Which of 15 crystals of space group R-3m that contain fluorine has an elastic constant C33 of 46.18 GPa, within 3.00 GPa? The elastic constant C33 is calculated for one candidate at a time, with SevenNet-0 in SevenNet.

For each candidate, the mean nearest-neighbour distance is already known from earlier calculations. The values are:

```
candidate	mean nearest-neighbour distance (Å)
KIF2	2.2333
LiScF4	2.1240
BaPbF6	2.1982
CuSbF4	2.2819
NaScF4	2.1533
ScCuF4	2.1606
CuBiF4	2.3448
CsNaF2	2.6371
SrReF6	2.0681
ScAuF4	2.1897
AlCuF4	1.9876
GaCuF4	2.0612
InCuF4	2.2061
NaBiF4	2.3589
AgSbF4	2.3163
```

Known trend for crystals of space group R-3m that contain fluorine: as mean nearest-neighbour distance rises, elastic constant C33 mostly falls. The choice of candidates follows this.

First: CuBiF4. Result: 60.99 GPa. The value is too high, so the search moves to a larger mean nearest-neighbour distance. NaBiF4 has 2.3589 Å, and its result is 61.98 GPa. NaBiF4 went the wrong way. So the mean nearest-neighbour distance alone does not decide the result. The search continues. With the value too high, CsNaF2 follows, with a larger mean nearest-neighbour distance of 2.6371 Å. It yields 46.91 GPa. This crystal fits. The search is complete after three runs.